We ask at which biaxial strain in the (001) plane the minimum direct gap of Sr2MgWO6 (I4/m) reaches 3.20 eV within 0.01 eV, and answer this with PBE calculations in VASP 6.6.1. We compute this quantity only at -3, -2, -1 and 0 %.

The search begins at 0 %, which yields 3.00 eV.

Because the first run sits at an extreme setting and its value falls short of the target, every remaining candidate lies on one side. The next run uses -2 % and yields 3.11 eV.

The straight line through the two most recent points crosses the target at roughly -3.6 %. Running at -3 %, as close as the settings allow, gives 3.20 eV.

This result lies within the tolerance, and the search ends.